**Finding a crystal among films with (110) faces that contain nitrogen that has the wanted ionisation energy**

Which of these 10 films with (110) faces that contain nitrogen has an ionisation energy of 3.197 eV, within 0.090 eV? The ionisation energy is calculated with PBEsol in Quantum ESPRESSO, one candidate at a time.

The mean nearest-neighbour distance of every candidate is already known from earlier calculations:

```json
[
  {"candidate": "Sc2In3N5(110)", "crystal structure": "–", "film": "8 Å, Sc at the surface", "mean nearest-neighbour distance (Å)": 2.18},
  {"candidate": "YScN2(110)", "crystal structure": "P4/mmm", "film": "7.0 Å", "mean nearest-neighbour distance (Å)": 2.25},
  {"candidate": "ZrNF(110)", "crystal structure": "half-Heusler", "film": "3.6 Å", "mean nearest-neighbour distance (Å)": 2.04},
  {"candidate": "ScAlN2(110)", "crystal structure": "P4/mmm", "film": "6.4 Å", "mean nearest-neighbour distance (Å)": 2.06},
  {"candidate": "TaNO(110)", "crystal structure": "P2_1/c", "film": "10.5 Å", "mean nearest-neighbour distance (Å)": 1.99},
  {"candidate": "Al5B2N7(110)", "crystal structure": "–", "film": "11 Å, B at the surface", "mean nearest-neighbour distance (Å)": 1.74},
  {"candidate": "ScIn2N3(110)", "crystal structure": "–", "film": "11 Å, Sc at the surface", "mean nearest-neighbour distance (Å)": 2.08},
  {"candidate": "InAlN2(110)", "crystal structure": "I-42d", "film": "6.6 Å", "mean nearest-neighbour distance (Å)": 1.90},
  {"candidate": "Mg3BN3(110)", "crystal structure": "P4/mmm", "film": "4.4 Å", "mean nearest-neighbour distance (Å)": 1.75},
  {"candidate": "In2AsN(110)", "crystal structure": "–", "film": "9 Å, N at the surface", "mean nearest-neighbour distance (Å)": 2.29}
]
```

The choice is guided by earlier results for films with (110) faces that contain nitrogen, where the ionisation energy is mostly lower when the mean nearest-neighbour distance is larger.

We start with ScAlN2(110), which gives 3.642 eV. The result is above the target, so the next candidate should have a larger mean nearest-neighbour distance. Sc2In3N5(110), with 2.18 Å, comes out at 3.652 eV. Against the rule of thumb, Sc2In3N5(110) moved the result away from the target. The mean nearest-neighbour distance clearly isn't the whole story, so the search goes on. Since that is too high, we pick YScN2(110), whose mean nearest-neighbour distance is larger at 2.25 Å. Its result is 3.174 eV. This is the crystal the search was after, found after three runs.